Biaxial strain in its plane and the effective hole mass of Mo2Se3S (single layer): locating a target value

Exercise: at which biaxial strain in its plane does the effective hole mass of Mo2Se3S (single layer) reach 0.537 mₑ, within 0.006 mₑ? We answer this with calculations using PBE in GPAW. The atomic positions and cells had already been relaxed with r2SCAN. The allowed settings are -1.5, -0.75, +0.75 and +1.5 %. We cannot run a calculation at any other setting.

Start with -0.75 %. The calculation returns 0.630 mₑ. The value is above the target. We do not yet know the direction. A second run at +1.5 % gives 0.518 mₑ.

Now the target is bracketed by -0.75 % and +1.5 %. A run at +0.75 % gives 0.548 mₑ. Compare the neighbouring settings +0.75 % and +1.5 %. One result lies above 0.537 mₑ and one below. Neither is within the tolerance, so no setting fits. The nearer result belongs to +0.75 %: 0.548 mₑ. A straight line between them meets the target at about +1.02 %.